Here 8 single layers that contain sulfur are screened for an electron affinity of 4.53 eV, with a tolerance of 0.06 eV, by calculating one candidate after the other with HSE06@PBE in GPAW. The geometries used here come from an earlier relaxation with r2SCAN. Here are the values of band gap for the candidates, all from earlier calculations:

| candidate | band gap (eV) |
|---|---|
| Zr3TeSeS4 | 1.63 |
| PbS | 2.32 |
| Al3TeSeS | 2.54 |
| GeS | 2.46 |
| Ga3TeSeS | 2.51 |
| Zr3PtSeS7 | 1.55 |
| Pt3Se2S4 | 2.33 |
| In3TeSeS | 2.15 |

Among single layers that contain sulfur, earlier results indicate that a larger band gap usually goes with a smaller electron affinity. That trend is used to guide the search.

Ga3TeSeS was calculated first and gives an electron affinity of 3.55 eV.

The result is too low, so a crystal whose band gap is smaller comes next. That is In3TeSeS (2.15 eV), which gives 4.07 eV.

That is too low, so the next candidate should have a band gap that is smaller: Zr3TeSeS4, with 1.63 eV. It gives 4.66 eV.

Unfortunately this one ends without a hit. Every result so far, read together with the rule that steered the search, points to a band gap between 1.63 eV and 2.15 eV, and none of the candidates we haven't tried yet lies in that range. For the record, Zr3TeSeS4 came closest to 4.53 eV with 4.66 eV.